I looked among 12 crystals of space group P-6m2 for a band gap of 1.58 eV, within 0.06 eV. The band gap was calculated for one candidate after another, with r2SCAN+D4 in the unnamed plane-wave code. The table below lists the formation energy of each candidate, taken from earlier calculations.

| candidate | formation energy (eV/atom) |
|---|---|
| Ga2TeSe | -0.519 |
| Al2SeS | -0.932 |
| GaBAsN | 0.077 |
| Ga2PN | 0.305 |
| Al2TeSe | -0.599 |
| GaBPN | -0.154 |
| GaInSeS | -0.689 |
| GaInCu2O4 | -1.390 |
| GaBSbN | 0.584 |
| B2PN | 0.123 |
| In2SeS | -0.708 |
| Ga2SeS | -0.746 |

For crystals of space group P-6m2, earlier results indicate that a higher formation energy mostly goes with a smaller value of band gap, and I chose the candidates with this in mind.

For the first candidate, B2PN, the band gap is 0.56 eV. The result lies below the target, so the next candidate was Al2SeS, with a lower formation energy of -0.932 eV/atom. Its result is 1.61 eV. This is the crystal sought, with a value that matches 1.58 eV within the tolerance.